This section locates, by PBE calculations in VASP, the biaxial strain in the (100) plane for which the volume per atom of NbP (I4_1md) equals 15.97 Å³ within 0.02 Å³. Calculations are available only at -2.4, -1.6, -0.8 and 0 %.

The calculation at -1.6 %, the starting point, gives 15.70 Å³. The value so far is too low. Since stretching a crystal usually gives it more volume, the next run used -0.8 %, which gave 15.84 Å³.

A straight line through the last two runs reaches the target at about -0.06 %. The nearest available setting, 0 %, gives 15.98 Å³. This result lies within the tolerance, which ends the search after three runs.